# GaInP2 (P-4m2): choosing the biaxial strain in the (001) plane to reach a given maximum zone-centre phonon frequency without LO shift

Calculations with VASP at the PBEsol level were used to find the biaxial strain in the (001) plane for which the maximum zone-centre phonon frequency without LO shift of GaInP2 (P-4m2) lies within 1.00 cm⁻¹ of 343.90 cm⁻¹. I could run the calculations only at the following settings: -2.4, -1.2, 0, +1.2 and +2.4 %.

My first calculation was made at 0 % and gave 337.11 cm⁻¹.

As the result was below the target and its direction of change was not yet known, I tried +2.4 % next and obtained 322.57 cm⁻¹.

The last two runs, joined by a straight line, point to about -1.1 %. I therefore calculated at -1.2 % and obtained 344.13 cm⁻¹.

This falls within the tolerance, and the search was complete.

All of the calculations discussed above are summarised in the following table in order of execution.

```
strain (%),"max. phonon at Γ, no LO shift (cm⁻¹)"
0,337.11
2.4,322.57
-1.2,344.13
```